Using rSCAN in VASP, the effective hole mass is calculated candidate by candidate until one of the 11 crystals of three elements comes within 0.090 mₑ of 1.985 mₑ. For the crystal structures, a prior relaxation with PBE was used. Earlier calculations give the band gap for every candidate, as listed here.

```
candidate	structure	band gap (eV)
HfTiO4	I-4m2	2.543
InBN2	R3m	1.048
Al3InP4	P3m1	1.798
ZrHfO4	Pc	4.466
GdScO3	P3m1	3.843
Al2SbAs	R3m	0.776
HgPb2S3	P-3m1	0.309
CsPbBr3	cubic perovskite	2.145
Al2SiO5	Pnma	5.641
ScAl3O6	Pm	3.484
Sc2Se2S	P-6m2	0.377
```

Guided by earlier results for crystals of three elements, the search assumes that a larger band gap mostly means a larger effective hole mass.

Starting with Al3InP4, the calculation gives 0.385 mₑ. Since the value is below the target, a candidate with a larger band gap is chosen: GdScO3, at 3.843 eV. Its result is 0.982 mₑ. Too low. The search turns to Al2SiO5, whose band gap of 5.641 eV is larger, and finds 2.507 mₑ. By a linear estimate from the last two results, the target corresponds to a band gap of about 5.026 eV. Among those left, ZrHfO4 is nearest with 4.466 eV. It gives 1.944 mₑ. That makes it the crystal sought, and the search stops after four runs.